The question here concerns RbHO (P2_1/m): what biaxial strain in the (010) plane brings its volume per atom to 16.844 Å³, give or take 0.030 Å³? Calculations with PET-OMAD-S, carried out in UPET 0.3.1, provide the answer. The settings available for the runs are limited to -0.75, 0, +0.75 and +1.5 %.

We begin at +0.75 %, where the calculation yields 16.681 Å³. The result up to this point is too low. It is known that stretching a crystal usually gives it more volume, so the setting has to be shifted accordingly, and with +1.5 % the calculation gives 16.858 Å³. With this result inside the tolerance, the search stops, having taken two runs in total. By interpolating between the results, we estimate that 16.844 Å³ exactly would correspond to about +1.441 %.